**Choosing biaxial strain in the (001) plane to set the density of Zn3Ag3Ge2 (Pmm2)**

Using r2SCAN in the unnamed plane-wave code, I look for the biaxial strain in the (001) plane at which Zn3Ag3Ge2 (Pmm2) reaches a density of 8.324 g/cm³, within 0.008 g/cm³. The settings I can compute are limited to 0, +0.8, +1.6 and +2.4 %.

Run one, at +2.4 %: 8.234 g/cm³. Result so far: too low. It is known that stretching a crystal usually lowers its density, which points to +1.6 %. That run gives 8.269 g/cm³. A straight line through the last two runs reaches the target at about +0.34 %. The nearest available setting is 0 %, which gives 8.345 g/cm³. The linear estimate from the last two runs is about +0.44 %. I run the closest setting, +0.8 %, and get 8.305 g/cm³. I stop here without a hit. The target, 8.324 g/cm³, falls between the results for the adjacent settings 0 % and +0.8 %, and neither result is close enough. I record +0.8 % as the closest, with 8.305 g/cm³, and a linear estimate of about +0.42 % for the point where 8.324 g/cm³ would be reached.

All runs from this brief appear below in the order in which they were made.

```
strain (%),density (g/cm³)
2.4,8.234
1.6,8.269
0,8.345
0.8,8.305
```